The search covers 10 crystals of four elements, with a target elastic constant C11 of 286.5 GPa and a tolerance of 8.0 GPa. Calculations are made with SevenNet-l3i5+D3(BJ) in SevenNet 0.13.0, one candidate at a time.

The formation energy of each candidate is known from earlier calculations and is listed below.

| candidate | formation energy (eV/atom) |
|---|---|
| Mg4Cd3Se3S4 (R3m) | -1.042 |
| Sr2ScBiO6 (P4/mmm) | -2.443 |
| AlInCu2O4 (P-3m1) | -1.527 |
| NaLaSn2O6 (P4/mmm) | -2.185 |
| Al4GaAs4P (I-4) | -0.449 |
| Li2TaNbO6 (R-3) | -2.614 |
| HfTiZn2O6 (R3) | -2.533 |
| Sr2ScTaO6 (P4/mmm) | -3.227 |
| LuScI2O2 (P4mm) | -2.832 |
| Zr2BrN2Cl (R3m) | -1.846 |

In choosing among the candidates, use is made of the observation that, for crystals of four elements, a higher formation energy mostly goes with a lower elastic constant C11.

An elastic constant C11 of 111.8 GPa is obtained for Al4GaAs4P, the first candidate.

The result is too low. NaLaSn2O6, whose formation energy is lower at -2.185 eV/atom, follows and gives 290.9 GPa.

This matches 286.5 GPa within the tolerance, so the search is concluded with this crystal.